**Crystals of four elements: identification of a crystal with a specified effective electron mass**

Among 12 crystals of four elements, a crystal with an effective electron mass of 0.34 mₑ, within 0.03 mₑ, was sought. The effective electron mass was calculated for one candidate at a time with r2SCAN in VASP 6.6.1.

The candidates and their band gaps, as obtained in earlier calculations, are as follows.

```
candidate    structure  band gap (eV)
CsRbIn2Cl6       F-43m            1.7
Sc3Al2InN6        Amm2            1.8
ZrHfGe2O8         C222            3.6
Cd3HgTe3Se          Cm            0.4
MgSnSbP     I2_12_12_1            0.8
Ba2Sn3PbO9      P4/mmm            1.8
Sr2HfTiO6         Pmm2            2.7
BaHfGa2O6       P4/mmm            2.3
Al2InSbAs2       I-4m2            1.1
MgZn3C4N8           C2            3.9
Ag2SiPbO4        P-6m2            0.8
SrSc2B2O7          R32            4.9
```

The choice of candidates relied on earlier results for crystals of four elements, in which the effective electron mass is mostly larger where the band gap is larger.

The search starts with Cd3HgTe3Se, which gives 0.05 mₑ. Since the value falls short of the target, Al2InSbAs2 was taken next because of its larger band gap of 1.1 eV. The result is 0.11 mₑ. From a straight line through the previous two results, the target corresponds to a band gap of about 3.8 eV. MgZn3C4N8, at 3.9 eV, is nearest among those left. Its result is 0.75 mₑ. Linear estimate: a band gap of about 2.1 eV. Nearest remaining candidate: BaHfGa2O6, with 2.3 eV. Result: 0.61 mₑ. The result is too high. The next candidate, CsRbIn2Cl6, has a smaller band gap (1.7 eV) and gives 0.33 mₑ. The result matches the target of 0.34 mₑ within the tolerance, so this is the crystal sought.